Which of the 15 crystals that contain tin reaches a volume per atom of 22.3 Å³, within 0.6 Å³? To answer this, PET-OMat-S+D3(BJ) calculations in UPET are run for one candidate at a time.

For every candidate, the known mean atomic mass is given in the following table.

| candidate | mean atomic mass (u) |
|---|---|
| CuSnH12N2O6 (P-1) | 14.47 |
| HfSn3Se8 (P-3m1) | 97.20 |
| Sn4Se3S5 (P3m1) | 72.67 |
| HfSn3S8 (C2/m) | 65.92 |
| BaSnF4 (P4/nmm) | 55.34 |
| Zr2Sn2SeS7 (P3m1) | 60.27 |
| SiSn3O8 (R-3) | 42.68 |
| MgSnN2 (P3m1) | 42.76 |
| GeSn3O8 (C2/m) | 46.40 |
| SnSeS (P3m1) | 76.58 |
| Sn4Se7S (Cm) | 88.31 |
| CdSnO2 (P4/nmm) | 65.78 |
| ZnSnN2 (P-4m2) | 53.03 |
| WSnO5 (I4mm) | 54.65 |
| SnSiO4 (I4_1/amd) | 35.13 |

Guiding the choice is a trend seen in earlier results for crystals that contain tin, where a higher mean atomic mass mostly goes with a larger volume per atom. The search opens with SnSiO4, which gives 10.8 Å³. Too low. Next comes SnSeS, whose mean atomic mass is higher, at 76.58 u, and its result is 24.1 Å³. The last two results, joined by a straight line, point to a mean atomic mass near 70.97 u. Next is Sn4Se3S5, whose mean atomic mass of 72.67 u is closest, and it gives 23.8 Å³. The value lies above the target, so the search turns to a lower mean atomic mass and takes HfSn3S8, at 65.92 u. This gives 22.4 Å³. That value lies close enough to 22.3 Å³, and this crystal ends the search after four runs.